### Exercise: the pressure that gives MnSnO3 (R-3) a chosen density

At what pressure is the density of MnSnO3 (R-3) equal to 6.37 g/cm³, within 0.02 g/cm³? We answer with PBEsol runs in GPAW 26.7.0. The search is restricted to 0, 3, 6, 9 and 12 GPa, since no other settings can be run.

Run 1, at 12 GPa, gives 6.59 g/cm³.

With the value too high and given that pressure raises the density, the search moves to 9 GPa. Result: 6.49 g/cm³.

By a straight line through the last two runs, the target lies at about 5.4 GPa. Running 6 GPa, the closest available, yields 6.38 g/cm³.

This lies within the tolerance, so the search ends after three runs.